Task: find the share of Ti replaced by Zr at which the mean nearest-neighbour distance of TiSe2 (single layer) reaches 2.6938 Å, within 0.0070 Å. Calculations with r2SCAN in the unnamed code answer this. At 0, 33.3, 66.7 and 100 % a run is possible, and at no other setting.

A first calculation at 0 % returns 2.5547 Å.
Run one took an extreme setting and fell short. Settings on one side are all that is left. Trying 33.3 % gives 2.5828 Å.
Right direction, too short a step. Moving on to 66.7 % gives 2.6084 Å.
The last step went the right way but not far enough. Next comes 100 %, further on. It gives 2.6974 Å.
This lies within the tolerance. Done in four runs.
For exactly 2.6938 Å, interpolation between runs gives about 98.7 %.